Calculations with UPET at the PET-OMat-S level are employed to determine the biaxial strain in the (0001) plane at which the mean nearest-neighbour distance of CoRu4 (R-3m) equals 2.593 Å within 0.002 Å. Calculations are available only at -2.4, -1.2, 0, +1.2 and +2.4 %, so the answer has to be drawn from these settings.

Starting at +1.2 %, one obtains 2.628 Å. The result so far was too high, and since stretching a crystal usually moves its atoms apart, the next run used 0 %, which gave 2.624 Å. The last step went in the right direction but not far enough, so the next run is made further on, at −2.4 %, giving 2.593 Å. As this result falls within the tolerance around the target of 2.593 Å, the search stopped at this point.